## Search over biaxial strain in the (001) plane for a target mean nearest-neighbour distance of ZnCd2HgS4 (Pm)

Goal: the biaxial strain in the (001) plane at which the mean nearest-neighbour distance of ZnCd2HgS4 (Pm) reaches 2.4583 Å, within 0.0030 Å. Calculations use Stillinger-Weber in LAMMPS. The choice is limited to -3, -1.5, 0, +1.5 and +3 %. Runs at other settings are not possible.

Starting point: -1.5 %. Result: 2.4232 Å. Current value: too low. Since stretching a crystal usually moves its atoms apart, the search moves toward +1.5 %. The run at +1.5 % gives 2.4508 Å. The last two points on a straight line give about +2.3 % for the target. The run goes to +3 %, the nearest option, and gives 2.4602 Å. The target was 2.4583 Å. This result is within the tolerance. No further runs are needed.